The task was to find, by calculation with PBE+D3(BJ) in GPAW, the biaxial strain in the (0001) plane at which GaInSe2 (P6_3mc) has a density of 5.336 g/cm³ within 0.006 g/cm³. Keep in mind that we can run it at -1.5, -1, -0.5 and 0 %, and at no other setting.

At 0 %, the first calculation gave 5.299 g/cm³. Up to now the value is too low. It is known that stretching a crystal usually lowers its density. Following that, the search moves on to −0.5 %, where the result is 5.337 g/cm³. This result is close enough to 5.336 g/cm³, so no further runs are needed. The search took two runs in total.